To find a crystal among 11 crystals of three elements with a volume per atom of 15.990 Å³ (within 0.500 Å³), I calculated candidates one at a time using MACE-MPA-0+D3(BJ) in MACE.

The table lists the known mean atomic mass for each candidate.

```
candidate          mean atomic mass (u)
ZrSiO4 (I4_1/amd)                 30.55
Al5InN6 (P31m)                    27.81
HfNCl (R-3m)                      75.98
CdSnO2 (P4/nmm)                   65.78
ZnSnO2 (Imma)                     54.02
As4Te3S3 (R3m)                    77.87
NbAsO5 (P4/nmm)                   35.40
Cd4Te3Se (Pm)                    113.93
LiAgO (I4/mmm)                    43.60
Ti3AlN (Pm-3m)                    36.92
Sn4SeS7 (Cm)                      64.85
```

The choice is guided by a trend seen in earlier results for crystals of three elements: a higher mean atomic mass mostly goes with a larger volume per atom.

First up is HfNCl, which gives 16.904 Å³. To bring the value down, CdSnO2 is next, as its mean atomic mass is lower (65.78 u). The result is 15.976 Å³. This crystal matches 15.990 Å³ within tolerance, which ends the search.